Our question: at what biaxial strain in the (0001) plane does the maximum zone-centre phonon frequency without LO shift of NaCrS2 (R-3m) reach 335.9 cm⁻¹, within 0.7 cm⁻¹? We answer it with PBEsol calculations in VASP. Our choice is limited to -3, -2, -1 and 0 %. Any other setting is outside what we can compute.

Run one, at -2 %, gives 331.2 cm⁻¹. Too low. We need a second point to see which way the value moves. At -1 % it is 326.5 cm⁻¹.

From a straight line through the last two results, we expect the target near -3.0 %. The nearest setting on offer is -3 %. There we get 335.8 cm⁻¹. The result lies within the tolerance. The search is over after three runs.